### Which pressure gives the wanted lattice parameter c for TiAl (P4/mmm)

At which pressure does the lattice parameter c of TiAl (P4/mmm) equal 3.9927 Å, within 0.0040 Å? Calculations with r2SCAN in the unnamed code settle it. Only 0, 2, 4, 6 and 8 GPa can be used. Other settings are not available for runs.

The opening run uses 2 GPa. It yields 4.0335 Å.

The value so far is too high. It is known that pressure usually shortens the lattice parameters. The next setting is therefore 4 GPa. It gives 4.0117 Å.

The last two runs define a straight line. It meets the target near 5.7 GPa. The run is made at 6 GPa, the nearest setting, and gives 3.9928 Å.

This lies within the tolerance. The search took three runs.